Here 17 crystals that contain indium are searched for a maximum zone-centre phonon frequency without LO shift of 619 cm⁻¹, within 20 cm⁻¹, with one candidate at a time calculated by PET-OMat-S in UPET. The table below summarises the volume per atom of the candidates, known from earlier calculations.

```
candidate  structure  volume per atom (Å³)
InFe3O6           R3                11.212
BaIn       CsCl type                39.240
K6InAuS4         R-3                35.071
InCu4Bi        F-43m                16.512
NaIn           Fd-3m                26.265
ScInSeS2        P2/m                23.718
In2S3             Cc                27.927
Ga5InSb5N       Pmm2                27.155
AlIn3As4          Cm                27.962
InBPN            R3m                14.114
AlIn2SbN2       Imm2                19.585
TiIn2CoN4      P-6m2                13.441
In4SbAs2P       Pmm2                30.398
In2Ni         P4/mmm                20.196
RbInCuN2       P-4m2                20.273
GaIn2Bi3       I-4m2                38.161
Ta2In3          P4/m                20.426
```

The choice is guided by earlier results for crystals that contain indium: in these, a larger volume per atom mostly comes with a lower maximum zone-centre phonon frequency without LO shift.

Calculated first, In2S3 gives 339 cm⁻¹. Too low a result calls for a smaller volume per atom, and InCu4Bi, with 16.512 Å³, gives 226 cm⁻¹. The result for InCu4Bi went the wrong way, which shows that the volume per atom is not the only thing that counts. The search continues from here. Since the result is too low, the next candidate has a smaller volume per atom. This is InFe3O6, at 11.212 Å³, and it gives 613 cm⁻¹. Since this is within the tolerance of the target value, this crystal is the one that was looked for, found after three runs.